**Finding the biaxial strain in the (100) plane that gives MgTiGeO5 (Amm2) a chosen minimum direct gap**

The question here is at which biaxial strain in the (100) plane the minimum direct gap of MgTiGeO5 (Amm2) reaches 2.494 eV, within 0.030 eV. I answered it with PBEsol calculations in CP2K 2026.2. We were limited to runs at 0, +1.5, +3 and +4.5 %.

At 0 %, the first run gives 2.866 eV. A value above the target at the end of the range leaves only one direction open. The run with +1.5 % comes next and gives 2.671 eV.

The last two runs define a straight line. This line reaches the target at roughly +2.9 %. The run at the nearest setting, +3 %, gives 2.487 eV. The result matches 2.494 eV within the tolerance. So the search stops after three runs.